## Selecting from crystals of space group Cmm2 by volume per atom

The task is to find which of 15 crystals of space group Cmm2 has a volume per atom of 19.46 Å³, within 0.60 Å³. The volume per atom is calculated for one candidate at a time with PBE in VASP.

For every candidate, the mean atomic mass is known beforehand and given below.

| candidate | mean atomic mass (u) |
|---|---|
| Ge | 72.6 |
| Zn4SeS3 | 54.6 |
| ZrH6 | 13.9 |
| ZrH5 | 16.0 |
| Bi2Te2O3 | 103.0 |
| KH3 | 10.5 |
| Be2SbP3 | 38.8 |
| Li3MgCl3 | 21.6 |
| TiRuC4N4 | 25.3 |
| Si6Ge | 34.4 |
| RbH3 | 22.1 |
| AlN | 20.5 |
| NiPt3Si4 | 94.5 |
| Be2B3 | 10.1 |
| GaIn3Sb2N2 | 85.7 |

The search is guided by a trend seen in earlier results for crystals of space group Cmm2. Those with a higher mean atomic mass mostly also have a larger volume per atom.

1. First up is Bi2Te2O3, with a result of 23.78 Å³.
2. Too high, so we choose a lower mean atomic mass. The next candidate is Ge (72.6 u), which gives 19.76 Å³.

Since this matches 19.46 Å³ within the tolerance, the search ends with this crystal.